At which biaxial strain in the (0001) plane does AlInS3 (R3c) have a volume per atom of 19.473 Å³, within 0.050 Å³? Calculations with PBEsol in GPAW 26.7.0 provide the answer. The calculations can only be run at the following settings: -2, -1, 0, +1 and +2 %.

Our first run is at 0 %. It gives 19.247 Å³.
Our current result is too low. We know from physics that stretching a crystal usually gives it more volume. This points to +1 % as the next setting, and the calculation gives 19.504 Å³.
The result therefore meets the target of 19.473 Å³ within the tolerance, and we end the search.
Between the runs, an interpolation places the exact value of 19.473 Å³ at about +0.88 %.